# Search for the biaxial strain in the (010) plane that gives Ce3ZrO8 (C2/c) a target minimum direct gap

The question is at which biaxial strain in the (010) plane the minimum direct gap of Ce3ZrO8 (C2/c) reaches 1.88 eV, within 0.01 eV. Calculations with PBEsol in the unnamed plane-wave code answer it. Runs are possible only at the following settings: 0, +1.2, +2.4 and +3.6 %.

At 0 %, the first run gives 1.98 eV. The first run used a setting at one end of the range. Its result was too high. Only settings on one side now remain. The next run uses +1.2 %. It gives 1.94 eV.

The last step went the right way but not far enough. The next run is at +2.4 %, further on. It gives 1.88 eV. The condition is fulfilled. No further runs are needed.